We want the share of Zn replaced by Mg at which the volume per atom of Zn4CdTe5 (Cm) reaches 31.3 Å³, within 0.2 Å³, and we find it with PBEsol calculations in VASP. The runs are limited to 0, 37.5, 50, 75 and 100 %, and nothing in between.

The first run, at 37.5 %, gives 30.8 Å³. We need a higher value but can't tell the direction from one run, so we check 0 %. It gives 29.1 Å³. A straight line through the last two runs hits the target at about 49 %. The nearest setting we can use is 50 %, and it gives 31.3 Å³. This one lands close enough to 31.3 Å³, inside the tolerance, and the search ends.

Below, the runs appear in the order we made them, each one as described above.

```
share replaced (%)	volume per atom (Å³)
37.5	30.8
0	29.1
50	31.3
```